The task is to find the biaxial strain in the (0001) plane at which SiSn (R3m) has a mean nearest-neighbour distance of 2.517 Å, within 0.001 Å. Each trial is a GFN1-xTB calculation in tblite 0.8.0. We are restricted to the settings -1.5, -1, -0.5 and 0 %, since runs are possible at these and at no others.

Starting at 0 %, the result is 2.527 Å.

As the current value is too high and stretching a crystal usually moves its atoms apart, the search moves to −1 %. This gives 2.517 Å.

This lies within the tolerance, so we are finished after two runs.